Searching crystals with the wurtzite structure for a target Young's modulus

This search asks which of 12 crystals with the wurtzite structure has a Young's modulus of 258.5 GPa to within 10.0 GPa. Candidates are calculated one by one with PET-OMAD-S, using UPET 0.3.1. Here are the mean nearest-neighbour distances of the candidates, from calculations done before.

| candidate | mean nearest-neighbour distance (Å) |
|---|---|
| AlSb | 2.6615 |
| HgTe | 2.8221 |
| MgTe | 2.7853 |
| InSb | 2.8199 |
| CdTe | 2.8120 |
| GaN | 1.9462 |
| BP | 1.9530 |
| CdSe | 2.6334 |
| InAs | 2.6365 |
| InP | 2.5442 |
| BN | 1.5587 |
| BAs | 2.0655 |

For crystals with the wurtzite structure, earlier results suggest that as the mean nearest-neighbour distance rises, the Young's modulus tends to fall. That helps in choosing which candidate to try.

For BP, the first candidate, the Young's modulus is 321.8 GPa. Since the value is too high, we move to InP, which has a larger mean nearest-neighbour distance (2.5442 Å). The result is 77.6 GPa. A linear estimate from the last two results places the target near a mean nearest-neighbour distance of 2.1062 Å. The closest remaining candidate is BAs, with 2.0655 Å. It gives 253.8 GPa. This crystal meets the target of 258.5 GPa, so the search stops after three runs.